In this exercise we ask at which biaxial strain in the (001) plane the volume per atom of TiO2 (I4_1/amd) reaches 11.394 Å³, within 0.010 Å³. We answer it with r2SCAN calculations in VASP. Only the settings -1, 0, +1 and +2 % are open to us, so we work with these.

The first run, at +1 %, gives 11.526 Å³. The value so far is too high. Since stretching a crystal usually gives it more volume, the next setting should be 0 %. It gives 11.459 Å³. A linear estimate from the last two runs puts the target at roughly −1.0 %. The nearest setting we can use is −1 %, which gives 11.397 Å³. This meets the target of 11.394 Å³ within the tolerance, which took three runs in all.

For reference, here are all the runs from this exercise, in the order they were carried out.

| strain (%) | volume per atom (Å³) |
|---|---|
| 1 | 11.526 |
| 0 | 11.459 |
| −1 | 11.397 |